Setting pressure to reach a given lattice parameter c in HfTiNb2O8 (Pm)

The pressure giving HfTiNb2O8 (Pm) a lattice parameter c of 9.52 Å (within 0.01 Å) is sought. Each run uses PBEsol in VASP 6.6.1. Runs are available only at 0, 2, 4 and 8 GPa.

First run at 0 GPa gives 9.55 Å. Because pressure usually shortens the lattice parameters, a value that is too high calls for a step toward 2 GPa. Run at 2 GPa: 9.52 Å. This is within the tolerance around the target of 9.52 Å, so the search ends here after two runs.